We search 9 crystals that contain cobalt for a density of states near the Fermi level of 0.54 states/eV per atom, within 0.02 states/eV per atom, calculating one candidate at a time with r2SCAN in the unnamed code. PBE supplies the relaxed structures on which these calculations rest.

The table lists the mean atomic mass of each candidate, which we already know.

```
candidate	structure	mean atomic mass (u)
CoNiSi2	Pmm2	43
Fe3CoNi2	Pmmm	57
Ti3CoPd2Ge3	Amm2	70
Co2Pd	P-3m1	75
CoMo2S4	C2/m	54
BaMnCoGe2	Fdd2	79
Fe5Co	Cmmm	56
CoNi3Si4	R3	43
TiAl2CoPt2	Amm2	92
```

The choice follows a trend seen in earlier results for crystals that contain cobalt. Those with a higher mean atomic mass mostly have a higher density of states near the Fermi level.

Our first choice, CoMo2S4, yields 0.39 states/eV per atom. The result falls short, so we pick Ti3CoPd2Ge3, whose mean atomic mass is higher at 70 u. We obtain 0.70 states/eV per atom. Joining the last two results with a straight line, we expect the target near a mean atomic mass of 62 u. The nearest candidate left is Fe3CoNi2, with 57 u. It yields 0.79 states/eV per atom. Fe3CoNi2 goes the wrong way. The rule of thumb fails here, and other factors besides the mean atomic mass matter. Since the value lies above the target, we move to a lower mean atomic mass and take Fe5Co, at 56 u. It yields 0.53 states/eV per atom. That value matches the target, 0.54 states/eV per atom, and the search ends after four runs.